The question here is which strain along [001] under uniaxial stress gives AlIn3Cu4O8 (P2/m) a band gap of 0.585 eV, within 0.005 eV. It is answered by a series of revTPSS calculations in VASP 6.6.1. All structures had first been relaxed using r2SCAN, and these calculations start from the relaxed geometries. Calculations are available only at the settings -1, -0.5, 0, +0.5 and +1 %.

Starting at 0 %, the calculation produces 0.557 eV.

Since the result is too low and its dependence on the setting is not yet known, a second calculation is made at +1 %, giving 0.504 eV.

A straight line fitted to the previous two runs crosses the target at about −0.53 %. The next calculation uses the closest available setting, −0.5 %, and yields 0.584 eV.

This meets the target of 0.585 eV within the tolerance, and the search concludes after three runs.